Among 13 crystals that contain zirconium, one is sought whose maximum zone-centre phonon frequency without LO shift lies within 30 cm⁻¹ of 426 cm⁻¹. Each candidate is calculated in turn with PET-OMAD-S in UPET 0.3.1.

Earlier calculations give the following values of mean nearest-neighbour distance for the candidates.

| candidate | mean nearest-neighbour distance (Å) |
|---|---|
| ZrCd3 (I4/mmm) | 3.0045 |
| Zr2SiN4 (Pm) | 1.8885 |
| ZrHf2MoSi4 (Pmmm) | 2.6281 |
| ZrSi5C6 (P3m1) | 1.9103 |
| ZrMoN2 (P-3m1) | 2.2002 |
| Zr3Hf3WN7 (I4mm) | 2.2139 |
| ZrTa3Si4 (Pm) | 2.5314 |
| ZrInCu2 (Heusler) | 2.7465 |
| ZrPtSi2 (Pmn2_1) | 2.5709 |
| ZrSi (Cmcm) | 2.5876 |
| ZrSi2Ge2C (P3m1) | 2.2058 |
| Zr2TiC3 (I4/mmm) | 2.2095 |
| ZrZnCu2S4 (I-42m) | 2.3006 |

The choice is guided by earlier results for crystals that contain zirconium: in most of them, a larger mean nearest-neighbour distance is accompanied by a lower maximum zone-centre phonon frequency without LO shift. Candidate 1: ZrCd3. Result: 171 cm⁻¹. This is too low, so a crystal with a smaller mean nearest-neighbour distance is taken next: ZrHf2MoSi4, with 2.6281 Å. It gives 379 cm⁻¹. The last two results, taken on a straight line, point to a mean nearest-neighbour distance of about 2.5430 Å. The next candidate is therefore ZrTa3Si4 (2.5314 Å), giving 430 cm⁻¹. This crystal meets the target of 426 cm⁻¹, which concludes the search after three runs.